# Adjusting the strain along [11-20] under uniaxial stress to set the volume per atom of NiO (R-3m)

For NiO (R-3m), the aim was to find the strain along [11-20] under uniaxial stress at which the volume per atom came to 8.77 Å³, to within 0.01 Å³. This was done by calculations with PBEsol, using VASP. Only the settings -1.5, 0, +1.5 and +3 % were open to calculation.

A first run was made at 0 %. It gave 8.74 Å³. Because stretching a crystal usually gives it more volume, and the value up to this point was too low, +3 % was taken as the next setting. It yielded 8.81 Å³. A straight line through the two most recent runs met the target at roughly +1.3 %. Since +1.5 % was the nearest available setting, it was taken next. It gave 8.77 Å³. With this value inside the tolerance, the search was complete after three runs.